The task is to find, among 9 sheets that contain tellurium, one with an electron affinity of 4.216 eV within 0.020 eV. Candidates are calculated one by one with PBE+D3(BJ) in SIESTA. The following table lists the band gap for every candidate, taken from earlier calculations.

```
candidate          form  band gap (eV)
Sb2Te3     single layer           0.82
GaTe           2 layers           1.35
In2Te5     single layer           1.11
Ga4Te2SeS  single layer           1.53
Bi3SbTe6   single layer           1.01
Bi2Te2S        2 layers           0.62
BiSb3Te6       2 layers           0.48
Sb4Te4SeS      2 layers           0.47
Bi4Sb2Te9  single layer           0.91
```

Among sheets that contain tellurium, a larger band gap has mostly gone with a smaller electron affinity in earlier results, and the search uses this as a guide.

The calculation for GaTe comes first and yields 3.462 eV.

The result is too low. A crystal with a smaller band gap follows, Sb4Te4SeS at 0.47 eV, and gives 4.252 eV.

By a linear estimate, the target lies at a band gap of about 0.51 eV. The next candidate is BiSb3Te6, nearest at 0.48 eV, with a result of 4.228 eV.

This is the crystal that was looked for, and the search stops here.